# Which of the crystals that contain cobalt has the wanted volume per atom

Problem: which of the 9 crystals that contain cobalt has a volume per atom of 13.2 Å³, to within 0.4 Å³? The volume per atom is calculated with PBEsol in the unnamed code, one candidate at a time. The table gives the known mean atomic mass of each candidate.

| candidate | mean atomic mass (u) |
|---|---|
| CoBr (P6/mmm) | 69.42 |
| Co2P (P-62m) | 49.61 |
| CoSn3 (Fm-3m) | 103.77 |
| Co7W6 (R-3m) | 116.58 |
| LaCoO3 (R-3c) | 49.17 |
| Co2N (Pnnm) | 43.96 |
| CoSi2 (P4/mmm) | 38.37 |
| CoGe3 (Cu3Au type) | 69.21 |
| YCo2 (cubic Laves) | 68.92 |

Among crystals that contain cobalt, a higher mean atomic mass has mostly gone with a larger volume per atom in earlier results, and we use this to choose.

Candidate 1 is CoSn3, with a volume per atom of 20.9 Å³. Above target, so the next candidate has a lower mean atomic mass. This is Co2P, at 49.61 u, giving 10.3 Å³. From the last two results, a straight line places the target at about 64.43 u in mean atomic mass. We take YCo2 (68.92 u) and obtain 14.6 Å³. After three runs, the search ends without a match. The results and the guiding rule place the wanted mean atomic mass between 49.61 u and 68.92 u, but no remaining candidate lies within these bounds. Closest was YCo2, with 14.6 Å³.